## Searching films that contain oxygen for a target ionisation energy

The task is to find, among 14 films that contain oxygen, one with an ionisation energy of 3.075 eV, to within 0.200 eV. Each candidate is calculated separately with WC in Quantum ESPRESSO. The crystal structures were relaxed beforehand with PBEsol, a different method from the one used for the values here.

Values of the band gap for all candidates, known from earlier calculations, are given here.

| candidate | crystal structure | film | band gap (eV) |
|---|---|---|---|
| ZrO2(001) | P2_1/c | 10.4 Å | 3.6 |
| HfO2(001) | rutile | 11.2 Å | 3.5 |
| SrHfO3(100) | I4/mcm | 11.4 Å | 4.0 |
| LaZnSbO(100) | – | 8 Å, Sb at the surface | 0.5 |
| La2Zn2BiSbO2(100) | – | 8 Å, Bi at the surface | 0.2 |
| TiO2(001) | I4_1/amd | 12.0 Å | 1.4 |
| Sc2TiSiO7(010) | Cm | 13.0 Å | 3.8 |
| SiGeN2O(010) | Cm | 8.9 Å | 2.0 |
| MgWO4(001) | P2/c | 9.9 Å | 3.2 |
| Pb3C3S2O7(010) | – | 8 Å, S at the surface | 2.2 |
| La2Zn2SbAsO2(100) | – | 8 Å, As at the surface | 0.7 |
| YCuSO(11-20) | R3m | 7.6 Å | 1.7 |
| La2Si3N4O3(100) | P-42_1m | 11.7 Å | 1.9 |
| KIO3(100) | P2_1/m | 8.3 Å | 3.5 |

For films that contain oxygen, previous results suggest a simple guide: where the band gap is larger, the ionisation energy is mostly higher as well. The candidates are picked with this in mind. We begin with La2Si3N4O3(100). Its ionisation energy comes out as 4.062 eV. The value is too high. A smaller band gap should help, so La2Zn2SbAsO2(100) (0.7 eV) is next. Its result is 2.891 eV. This crystal meets the target of 3.075 eV, and the search stops after two runs.